This search looks through 14 crystals that contain vanadium for a maximum zone-centre phonon frequency without LO shift of 705.08 cm⁻¹, within 20.00 cm⁻¹. I ran PET-OMat-S calculations in UPET for one candidate after another. The table below gives the mean nearest-neighbour distance of each candidate, taken from earlier calculations.

```json
[
  {"candidate": "V3CdN (Pm-3m)", "mean nearest-neighbour distance (Å)": 2.177},
  {"candidate": "VAl3O6 (R3)", "mean nearest-neighbour distance (Å)": 1.892},
  {"candidate": "ScVAlAs (Pm)", "mean nearest-neighbour distance (Å)": 2.584},
  {"candidate": "V5SnN6 (C2/m)", "mean nearest-neighbour distance (Å)": 2.046},
  {"candidate": "V2Co (antifluorite)", "mean nearest-neighbour distance (Å)": 2.400},
  {"candidate": "Ti5VC6 (C2/m)", "mean nearest-neighbour distance (Å)": 2.136},
  {"candidate": "Ti2VN3 (I4/mmm)", "mean nearest-neighbour distance (Å)": 2.071},
  {"candidate": "V2S5 (Cmmm)", "mean nearest-neighbour distance (Å)": 2.267},
  {"candidate": "VCoPt2Si4 (Pm)", "mean nearest-neighbour distance (Å)": 2.405},
  {"candidate": "YVPb2O6 (Amm2)", "mean nearest-neighbour distance (Å)": 2.006},
  {"candidate": "TaV2Ge6 (C222)", "mean nearest-neighbour distance (Å)": 2.607},
  {"candidate": "TaNb2VN4 (R3m)", "mean nearest-neighbour distance (Å)": 2.144},
  {"candidate": "V2MnCoSb2 (R3m)", "mean nearest-neighbour distance (Å)": 2.477},
  {"candidate": "ZrV3O8 (P-4m2)", "mean nearest-neighbour distance (Å)": 1.958}
]
```

Among crystals that contain vanadium, earlier results indicate that a larger mean nearest-neighbour distance usually comes with a lower maximum zone-centre phonon frequency without LO shift. This tells me which candidate to try. I started with V3CdN and obtained 630.92 cm⁻¹. The result is below the target. Next came Ti2VN3, with a smaller mean nearest-neighbour distance of 2.071 Å, which gave 587.51 cm⁻¹. Contrary to the rule of thumb, Ti2VN3 lies further from the target. The mean nearest-neighbour distance is evidently not all that counts, and I went on with further candidates. Since the value falls short of the target, I took ZrV3O8, whose mean nearest-neighbour distance is smaller at 1.958 Å. The result was 643.93 cm⁻¹. To bring the value up, I picked VAl3O6, with a smaller mean nearest-neighbour distance (1.892 Å), and got 693.64 cm⁻¹. This crystal is the one I was looking for.